This search finds the pressure that gives HgSe (zinc blende) a volume per atom of 27.781 Å³, within 0.200 Å³. Each run is a PBE+D4 calculation in CP2K. No setting other than 0, 2, 4, 6 and 8 GPa can be run.

Run one, at 0 GPa: 29.814 Å³. The current value is too high, and pressure lowers the volume per atom. This points to 4 GPa as the next setting. It gives 27.820 Å³. The result lies close enough to 27.781 Å³, within the tolerance, and the search is complete.